This page records a search among 8 crystals that contain thallium for an effective hole mass of 0.12 mₑ, with a tolerance of 0.01 mₑ. Each candidate is calculated in turn with r2SCAN in VASP 6.6.1. Before these calculations, all structures had been relaxed using PBEsol.

Earlier calculations give the following minimum direct gaps for the candidates.

```
candidate,structure,minimum direct gap (eV)
In2TlP3,P3m1,0.3
LiTl2BiCl6,P4/mmm,1.9
Tl2HgSiTe4,I-42m,0.7
Tl3SbS3,R3m,1.5
GaTlTeSe,Fmmm,0.6
Cs2InTlH6,Fm-3m,1.6
TlBiTeSe,R3m,0.4
LiInTl2Cl6,P4/mmm,2.1
```

In earlier work on crystals that contain thallium, the effective hole mass has generally been larger where the minimum direct gap is larger, so we pick candidates with that in mind.

The search begins with GaTlTeSe, giving 0.39 mₑ. Too high, then, so we look for a smaller minimum direct gap and pick In2TlP3 (0.3 eV). The result is 0.07 mₑ. The last two results, taken on a straight line, reach the target at a minimum direct gap of approximately 0.3 eV. The candidate closest to this value is TlBiTeSe (0.4 eV), for which the result is 0.12 mₑ. That matches the target of 0.12 mₑ, and the search stops after three runs.